The goal is a maximum gap near the Fermi level of 1.34 eV, within 0.04 eV, among 11 gold-doped crystals. We calculate candidates one by one with PBE in Quantum ESPRESSO 7.5. We start from the change in volume per atom of each candidate, which earlier calculations provide. These values appear in the table below.

| candidate | crystal structure | defect | change in volume (%) |
|---|---|---|---|
| MgSiN2 | R-3m | Au-doped, cell of 28 atoms | 4.02 |
| ZnBeO2 | I-42d | Au-doped, cell of 32 atoms | 6.12 |
| NaYZnN2 | I4mm | Au-doped, cell of 25 atoms | 0.11 |
| TiPtGe | half-Heusler | Au-doped, cell of 24 atoms | 0.86 |
| PbSe | rock salt | Au-doped, cell of 32 atoms | -2.08 |
| Hf2NiPtGe2 | P-4m2 | Au-doped, cell of 24 atoms | 2.48 |
| Al2CdTe4 | I-4 | Au-doped, cell of 35 atoms | -0.76 |
| MgZnGeO4 | Imma | Au-doped, cell of 28 atoms | 3.44 |
| TiPtSi | half-Heusler | Au-doped, cell of 24 atoms | 0.80 |
| MgZnCd2Te4 | I-4 | Au-doped, cell of 32 atoms | -0.98 |
| ZnHg2Te3 | C2 | Au-doped, cell of 24 atoms | -2.38 |

Earlier results for gold-doped crystals show that those with a larger change in volume per atom mostly have a larger maximum gap near the Fermi level. We use this to guide the choice.

First comes Au-doped MgZnCd2Te4, with a result of 0.88 eV.

This is too low, so we move to a crystal with a larger change in volume per atom: Au-doped TiPtGe, with 0.86 %. It gives 0.88 eV.

We need a higher result, so we take Au-doped Hf2NiPtGe2, with a larger change in volume per atom of 2.48 %. The calculation gives 0.35 eV.

Contrary to the rule of thumb, the value for Au-doped Hf2NiPtGe2 lies further off, so the change in volume per atom is not the whole story. Since the value is too low, we try Au-doped ZnBeO2, which has a larger change in volume per atom (6.12 %). It gives 1.37 eV.

This crystal matches the target of 1.34 eV, and the search ends.